# Target maximum zone-centre phonon frequency without LO shift: a search through crystals that contain tin

Among 11 crystals that contain tin, one with a maximum zone-centre phonon frequency without LO shift of 226.5 cm⁻¹ is sought. The tolerance is 30.0 cm⁻¹. Calculations use r2SCAN in the unnamed plane-wave code and cover one candidate per run.

The volume per atom of each candidate is known from earlier calculations. The values are listed below.

```
candidate              volume per atom (Å³)
GeSn (wurtzite)                       28.75
SiSn6O8 (F-43m)                       18.52
MoSn2 (P6_222)                        19.46
Sr2HfSnO6 (Fm-3m)                     13.66
PtSn (NiAs type)                      20.31
Si7Sn5 (P3m1)                         25.93
SnPb3Te2Se2 (R3m)                     31.58
SnC (zinc blende)                     16.09
SnPb3O4 (I4mm)                        20.31
InPd2Sn (P4/mmm)                      18.62
ThPdSn (half-Heusler)                 25.96
```

Among crystals that contain tin, a larger volume per atom mostly goes with a lower maximum zone-centre phonon frequency without LO shift. Earlier results show this. The search uses it as a guide.

The first candidate is Sr2HfSnO6. Its maximum zone-centre phonon frequency without LO shift comes out as 851.9 cm⁻¹.

The value lies above the target. So the next candidate should have a larger volume per atom. Si7Sn5 is chosen, at 25.93 Å³. Its result is 456.4 cm⁻¹.

Since the value is too high, GeSn follows. Its volume per atom of 28.75 Å³ is larger. The calculation gives 236.6 cm⁻¹.

This crystal matches the target of 226.5 cm⁻¹. The search is complete after three runs.